A target minimum direct gap of 3.155 eV, with a tolerance of 0.008 eV, is set for Sr2TiSnO6 (P4mm). The required biaxial strain in the (001) plane is located by calculations with LDA in Quantum ESPRESSO. No settings other than 0, +0.75, +1.5 and +2.25 % can be used for runs.

A value of 3.306 eV results from the initial run at 0 %. +0.75 % was chosen next and gave 3.254 eV. It was selected because the first run, made at an extreme setting, gave a value that was too high, which leaves only the settings on one side. A straight-line estimate through the last two points gives about +2.18 %. The nearest available setting is +2.25 %, and it yields 3.152 eV. The tolerance is met, and the search is concluded after three runs.

The runs are summarized in the following table in order of execution.

```
strain (%)  minimum direct gap (eV)
0                             3.306
0.75                          3.254
2.25                          3.152
```